Screening crystals of space group R-3m that contain tin for a target elastic constant C33

Candidates: 11 crystals of space group R-3m that contain tin. Target elastic constant C33 92 GPa ± 9 GPa. One calculation per candidate, MACE-MPA-0, MACE 0.3.16. Earlier calculations give the following volume per atom for the candidates.

<table>
<tr><th>candidate</th><th>volume per atom (Å³)</th></tr>
<tr><td>Sn3PbS4</td><td>25.636</td></tr>
<tr><td>MgCd2Ag4Sn</td><td>19.791</td></tr>
<tr><td>SnPbCl4</td><td>28.810</td></tr>
<tr><td>Zr5SnN8</td><td>13.814</td></tr>
<tr><td>HgSn3Se4</td><td>26.724</td></tr>
<tr><td>Ti5SnN8</td><td>11.302</td></tr>
<tr><td>Hf5SnN8</td><td>13.228</td></tr>
<tr><td>Cu3Au3Sn2</td><td>17.337</td></tr>
<tr><td>TiSnN2</td><td>12.928</td></tr>
<tr><td>SnPb4Te3S2</td><td>31.452</td></tr>
<tr><td>Sn8Sb4BrCl3</td><td>31.006</td></tr>
</table>

For crystals of space group R-3m that contain tin, earlier results give a trend: where the volume per atom is larger, the elastic constant C33 is mostly lower. The choice of candidates follows this.

First candidate: Sn3PbS4. Elastic constant C33: 70 GPa. This is too low, so the next candidate has a smaller volume per atom: MgCd2Ag4Sn, with 19.791 Å³. It gives 88 GPa. Result for MgCd2Ag4Sn: 88 GPa. Within tolerance. Search ends.